Using PBEsol in Quantum ESPRESSO 7.5, we looked for the pressure at which the density of ZrPbSeO2 (P4/mmm) equals 7.917 g/cm³ to within 0.030 g/cm³. Because runs can only be done at 0, 2.5, 5, 7.5 and 10 GPa, the question has to be settled at one of these settings.

A first run at 0 GPa comes out at 7.319 g/cm³. Our current value is too low. Physics points the way here: pressure raises the density. Following that, we moved to 5 GPa and obtained 7.646 g/cm³. The linear estimate from the last two runs is about 9.1 GPa. The closest setting we can use is 10 GPa, which yields 7.929 g/cm³. With that, the result sits within the tolerance of the target, and the search closes after three runs.